At which biaxial strain in the (001) plane does the strain normal to the plane of Fe4Ni (Fmmm) reach -0.677 %, within 0.100 %? Calculations with EAM in LAMMPS answer this. Calculations are available only at the following settings: -2, -1, +1 and +2 %.

At -1 %, the first calculation gives 0.677 %. The value so far is too high. Since a crystal that is stretched in a plane usually gets thinner across it, the next setting should lie on the side this indicates, so we try +1 %. It gives -0.692 %. With this, the target of -0.677 % is met within the tolerance, and the search is complete.